Using PBEsol in Quantum ESPRESSO, we calculate the formation energy of 17 crystals that contain strontium one by one until we find a formation energy of -2.20 eV/atom within 0.08 eV/atom. Before starting, it helps to collect what earlier calculations tell us about the volume per atom of each candidate:

| candidate | volume per atom (Å³) |
|---|---|
| BaSrTiSnO6 (Pmmm) | 12.954 |
| Sr2TlAsCl2 (P-6m2) | 31.031 |
| BaSrTiPbO6 (F-43m) | 13.661 |
| Sr2RuSnO6 (P4/mcc) | 12.614 |
| KSrGeO3F (P-6m2) | 18.847 |
| SrCaHf2O6 (P4/mmm) | 13.678 |
| SrCa2As2 (P-3m1) | 29.664 |
| SrTiO3 (Amm2) | 11.819 |
| SrZn2As2 (P4/nmm) | 20.628 |
| Sr2NbBiO6 (P4/mmm) | 15.021 |
| Sr2VAlO6 (P4/mmm) | 10.943 |
| BaSrTi2O6 (Amm2) | 12.275 |
| SrCaO4 (I422) | 12.389 |
| Ba3SrCu4O8 (Cm) | 15.733 |
| SrZr2PbO6 (P4/mmm) | 14.140 |
| Ba2Sr2P2O (I4/mmm) | 27.585 |
| Sr4Sb2O (I4/mmm) | 29.629 |

Previous results for crystals that contain strontium indicate that the formation energy is mostly higher when the volume per atom is larger. That helps us choose among the candidates.

Our first candidate, BaSrTiSnO6, gives -2.77 eV/atom.

The result is below target, so KSrGeO3F, with a larger volume per atom of 18.847 Å³, is next. It gives -2.22 eV/atom.

This is the crystal that meets the target of -2.20 eV/atom, so the search is complete.